## Finding the biaxial strain in the (001) plane at which SnS (Pnma) reaches a target effective hole mass

Calculations with r2SCAN in VASP 6.6.1 determine at which biaxial strain in the (001) plane the effective hole mass of SnS (Pnma) reaches 0.493 mₑ within 0.009 mₑ. Computations were restricted to -1.6, -0.8, 0, +0.8 and +1.6 %.

The calculation at 0 % comes first and gives 0.563 mₑ. This exceeds the target, and a single point does not show which way to move. A run at -1.6 % gives 0.683 mₑ.

From a straight line through the last two results, the target lies at about +0.93 %. We run at +0.8 %, the nearest setting available, and obtain 0.522 mₑ. A straight line through the last two runs reaches the target at about +1.23 %. The nearest available setting, +1.6 %, gives 0.496 mₑ. This is within tolerance of the target, and the search ends.